At which strain along [001] under uniaxial stress does the density of ZrHf2TiO8 (Cm) reach 6.29 g/cm³? A deviation of 0.01 g/cm³ is allowed. The runs use PET-OMat-S in UPET. The settings at which a calculation may be performed are restricted to -1.5, 0, +1.5 and +3 %.

Start at 0 %. The result is 6.32 g/cm³.

So far the result was too high. It is known that stretching a crystal usually lowers its density. That pointed to +1.5 % as the next setting. The run gave 6.29 g/cm³.

The target is 6.29 g/cm³, and this is within the tolerance. We stop here.